### Strain along [010] under uniaxial stress needed to reach a target band gap in MgGeO3 (Cmcm)

Using PBEsol in FLEUR, we determine at which strain along [010] under uniaxial stress the band gap of MgGeO3 (Cmcm) comes to 2.86 eV, within 0.01 eV. All structures were first relaxed with r2SCAN. Only then were the listed properties calculated, with a different method. The runs were limited to 0, +0.75, +1.5 and +2.25 %, and any answer has to be chosen from among these settings.

The search starts at 0 %, and the value there is 2.90 eV. The search began at one boundary of the settings, where the value proved too high. Moving to the only side left, it tries +1.5 % and finds 2.82 eV. From the last two runs, a linear estimate places the target at roughly +0.75 %. The next run is at +0.75 %, the closest available setting, and yields 2.86 eV. This meets the target within the tolerance, and the search stops after three runs.